Screening crystals of space group Imm2 for a target minimum direct gap

The aim is to find which of 11 crystals of space group Imm2 has a minimum direct gap of 0.671 eV, within 0.070 eV. The minimum direct gap is calculated with PBEsol in Quantum ESPRESSO 7.5, one candidate at a time.

For all candidates, the mean atomic mass is known beforehand:

| candidate | mean atomic mass (u) |
|---|---|
| MgCd2Se3 | 81 |
| MgCd2S3 | 58 |
| BaSrMgO3 | 50 |
| Ga2In3P5 | 64 |
| Si2SnPbO8 | 43 |
| Ga5As4P | 68 |
| MgZn2Se3 | 65 |
| Si4Ge5Sn | 59 |
| Sc2AlN3 | 26 |
| Cd3Pb2SeS4 | 96 |
| NaLaZr2O6 | 44 |

Earlier results for crystals of space group Imm2 show that those with a higher mean atomic mass mostly have a smaller minimum direct gap, which guides the choice.

The minimum direct gap of Ga2In3P5, the first candidate, comes out as 0.838 eV. To lower the result, Ga5As4P is chosen for its higher mean atomic mass of 68 u. It gives 0.650 eV. The result is within tolerance, and the search ends with this crystal after two runs.